At which biaxial strain in the (0001) plane does the in-plane stress of SiSn2C (R3m) come to 1.34 GPa, within 0.10 GPa? Calculations with PBE in GPAW answer this. Runs are possible at -1, -0.5, +0.5 and +1 % and at no other setting.

A first run at +0.5 % gives 0.72 GPa. With the result too low, the choice of the next setting follows from the fact that more stretching needs more tensile stress. Running +1 % gives 1.41 GPa. With this result inside the tolerance, the search for 1.34 GPa is complete after two runs. By interpolation between the runs, the setting for exactly 1.34 GPa is about +0.949 %.